Target: a mean nearest-neighbour distance of 2.422 Å for WS2 (single layer), within 0.003 Å, reached by adjusting the share of W replaced by Ta. Method: PET-MAD-S 1.6, in UPET 0.3.1. Calculations are available only at the following settings: 0, 33.3, 66.7 and 100 %.

At 66.7 %, the starting point, the calculation gives 2.436 Å.

The value is too high so far. To learn how it responds, the next run is at 33.3 %, giving 2.422 Å.

That is within the tolerance, and no further run is needed.